The search covers 15 crystals of space group P-6m2, with the goal of a mean nearest-neighbour distance of 3.0598 Å within 0.0400 Å. One candidate at a time is calculated with PBE, run in CP2K.

The mean atomic mass of each candidate is known beforehand and appears in the table below.

```json
[
  {"candidate": "Mn2CdTe3", "mean atomic mass (u)": 100.8},
  {"candidate": "TaCrC2", "mean atomic mass (u)": 64.2},
  {"candidate": "BaV2PbSe6", "mean atomic mass (u)": 92.0},
  {"candidate": "AlGaIn2O6", "mean atomic mass (u)": 42.2},
  {"candidate": "ScAl2As3", "mean atomic mass (u)": 53.9},
  {"candidate": "HfSiN2", "mean atomic mass (u)": 58.6},
  {"candidate": "Al2GaInO6", "mean atomic mass (u)": 33.5},
  {"candidate": "SrAlGe", "mean atomic mass (u)": 62.4},
  {"candidate": "RhRu5", "mean atomic mass (u)": 101.4},
  {"candidate": "Pt2SeS", "mean atomic mass (u)": 125.3},
  {"candidate": "TiNbAlC", "mean atomic mass (u)": 44.9},
  {"candidate": "SrPbP", "mean atomic mass (u)": 108.6},
  {"candidate": "Nb2CO", "mean atomic mass (u)": 53.5},
  {"candidate": "Ni8SiGe3", "mean atomic mass (u)": 59.6},
  {"candidate": "ScGaIn2O6", "mean atomic mass (u)": 44.0}
]
```

In earlier results for crystals of space group P-6m2, candidates with a higher mean atomic mass have mostly had a larger mean nearest-neighbour distance. This is used here to narrow the choice.

1. The first candidate is AlGaIn2O6, and its mean nearest-neighbour distance comes out as 1.9889 Å.
2. The value is below the target. The next candidate therefore has a higher mean atomic mass: SrPbP, at 108.6 u, gives 3.0790 Å.

This is the crystal the search was looking for, so no further candidates need to be checked.